The target is a minimum direct gap of 1.058 eV, with a tolerance of 0.100 eV. There are 9 crystals of three elements to choose from. We calculate them one at a time, with evGW0@r2SCAN in VASP. All structures had been relaxed in advance. That relaxation used r2SCAN+D3(BJ), a different method.

Each candidate has a known mean atomic mass. The following table lists them.

```
candidate        mean atomic mass (u)
AlIn7Se8 (Cm)                      91
GaSeBr7 (Pc)                       79
Ga2TeSe (P-3m1)                    87
Zr3SeS5 (R3)                       57
In2TeSe (P-3m1)                   109
Al2TeSe (P-3m1)                    65
InPS4 (I222)                       46
Ga2TeSe (P3m1)                     87
In2TeSe (P3m1)                    109
```

We can use earlier results for crystals of three elements. In these, a higher mean atomic mass usually comes with a smaller minimum direct gap. So the mean atomic mass helps us choose.

We start with Ga2TeSe (P3m1). The calculation gives 1.566 eV.

The value lies above the target. The next candidate should have a higher mean atomic mass. AlIn7Se8 has 91 u, and it gives 1.561 eV.

The result is above what we want. We turn to In2TeSe (P-3m1), which has a higher mean atomic mass of 109 u. Its calculation gives 1.105 eV.

That is a match. The crystal meets the target of 1.058 eV, and the search ends after three runs.